Among 12 crystals of three elements, which has a volume per atom of 21.064 Å³? We accept a deviation of 0.500 Å³. The volume per atom comes from r2SCAN calculations in VASP, one candidate at a time. We already have the mean atomic mass for all candidates. The table lists it.

| candidate | structure | mean atomic mass (u) |
|---|---|---|
| TiAl2W | Pmmm | 71.4 |
| TaNb3B4 | Pm-3m | 62.9 |
| TaNb5Sb6 | Cm | 114.7 |
| TaAlSe4 | I4_1md | 87.3 |
| Cd2TeSe | F-43m | 107.8 |
| Cr2CuS4 | spinel | 42.3 |
| Zn3BN3 | P4/mmm | 35.6 |
| TiRu2Sn | Heusler | 92.2 |
| SrPb3O4 | Pm-3m | 96.7 |
| InAuGe | half-Heusler | 128.1 |
| Fe3PdN | Pm-3m | 57.6 |
| AuHgH3 | cubic perovskite | 80.1 |

For crystals of three elements, earlier results show that a higher mean atomic mass mostly goes with a larger volume per atom. This guides the choice.

The first calculation, for AuHgH3, gives a volume per atom of 11.639 Å³.

The result falls short of the target, so a higher mean atomic mass is needed. InAuGe has 128.1 u and gives 22.217 Å³.

A linear estimate from the last two points gives a mean atomic mass of about 122.9 u. Of those left, TaNb5Sb6 comes nearest, with 114.7 u. It gives 21.254 Å³.

This is the crystal we looked for.